## Selecting from crystals of three elements a crystal with a required band gap

The target is a band gap of 4.8 eV, within 0.2 eV, among 11 crystals of three elements. Calculations with mBJ in VASP were done for one candidate at a time. Before these calculations, the structures were relaxed using a different method, PBEsol. The mean atomic mass was already available for all the candidates and is listed below.

| candidate | structure | mean atomic mass (u) |
|---|---|---|
| Si3SnO8 | Immm | 27.6 |
| Al2AsP | Pmc2_1 | 40.0 |
| ScInN2 | P4/mmm | 46.9 |
| Cu3AgO2 | R-3m | 55.1 |
| Li2GeO3 | Cmc2_1 | 22.4 |
| Ag3BiO3 | R3c | 82.9 |
| CdHg2Te3 | P3m1 | 149.4 |
| HfVS4 | Pc | 59.6 |
| Li2TiF6 | P4_2/mnm | 19.5 |
| KAgO | I4/mmm | 54.3 |
| YScN2 | Cm | 40.5 |

For crystals of three elements, earlier results suggest that a higher mean atomic mass usually goes with a smaller band gap. This trend helped to decide which candidate to try next.

The calculation for Al2AsP, the first candidate, gives 2.3 eV.

The result falls short of the target, so Li2GeO3 was chosen for its lower mean atomic mass (22.4 u). It gives 6.0 eV.

The last two results give a linear estimate of about 28.1 u for the mean atomic mass. Among those left, Si3SnO8 comes nearest at 27.6 u, and its result is 4.9 eV.

As this falls within the tolerance, this crystal is the one sought, and no further crystals were examined.